GeSnO3 (C2/m): the in-plane stress as a function of the biaxial strain in the (001) plane

The aim is to find the biaxial strain in the (001) plane at which GeSnO3 (C2/m) has an in-plane stress of −1.163 GPa, to within 0.200 GPa. Each run uses r2SCAN+rVV10 in VASP 6.6.1. Runs can be performed at -1.5, -0.75, +0.75 and +1.5 % and at no other settings.

Run one is made at +1.5 % and gives 2.744 GPa. The current result is too high, and more stretching needs more tensile stress. This points to +0.75 % as the next setting. The run there gives 1.348 GPa.

A linear estimate from the last two results puts the target near −0.60 %. The closest setting available, −0.75 %, gives −1.219 GPa. This is within the tolerance, and the search ends.